Which of 12 crystals with the half-Heusler structure has a lattice parameter a of 5.5580 Å, within 0.0400 Å? We calculate the lattice parameter a with PBE in VASP 6.6.1, one candidate at a time.

For every candidate, the mean atomic mass is already known. The table lists it.

```
candidate  mean atomic mass (u)
AgHgO                       108
ZrPtSi                      105
TiNiSi                       45
TiNiSb                       76
DyPtBi                      189
TaCoSb                      121
RbNaSe                       62
NaBeAs                       36
MnAuSi                       93
MgPtSb                      114
LuPtSb                      164
TaFeSb                      120
```

When we look at earlier results for crystals with the half-Heusler structure, a higher mean atomic mass tends to go with a larger lattice parameter a. That gives us a sensible way to choose.

The first candidate is MgPtSb, and its lattice parameter a comes out as 6.3508 Å. The result is above the target. Following the rule of thumb, we move to a lower mean atomic mass and choose TiNiSi (45 u), which gives 5.5748 Å. This lies within the tolerance, so the search ends with this crystal.